## What strain along [001] under uniaxial stress gives ZrH2 (I4/mmm) the wanted Drude plasma energy

Target for ZrH2 (I4/mmm): a Drude plasma energy of 3.753 eV, within 0.008 eV. I vary the strain along [001] under uniaxial stress and calculate each setting with r2SCAN in the unnamed code. The settings available to me are -3.6, -2.4, -1.2 and 0 %, and no others.

Starting point: 0 %, giving 3.713 eV. My first run was at one end of the range of settings, and its value came out too low. That leaves only settings on one side, so I ran -2.4 % next. It gives 3.818 eV. Taking the last two points as a straight line puts the target at roughly -0.9 %, so I go to -1.2 %, the nearest setting. It gives 3.757 eV. That is within the tolerance, so I stop here after three runs.